Target: an elastic constant C44 of 24.21 GPa ± 6.00 GPa. Candidates: 11 crystals of space group Pm-3m. Method: LDA, VASP, one candidate per run. Values of formation energy from earlier calculations are given for all candidates in the table below.

| candidate | formation energy (eV/atom) |
|---|---|
| YAg3C | 0.51 |
| Al3RhN | -0.63 |
| Sc3AlC | -0.63 |
| Ti4C3N | -1.27 |
| Ti3NiSi8 | -0.19 |
| HfAg3C | 0.88 |
| ScHg3C | 0.83 |
| Sc3TiN4 | -2.28 |
| Ti3InN4 | -1.38 |
| Sc3AuN | -1.35 |
| Sc3InN | -1.36 |

Earlier work on crystals of space group Pm-3m shows that a higher formation energy is mostly found together with a lower elastic constant C44, and this is used to direct the search.

The search starts with Ti3NiSi8, which gives 49.55 GPa. Since the value lies above the target, YAg3C is chosen for its higher formation energy of 0.51 eV/atom. Its result is 25.45 GPa. YAg3C meets the target of 24.21 GPa with 25.45 GPa, after two runs.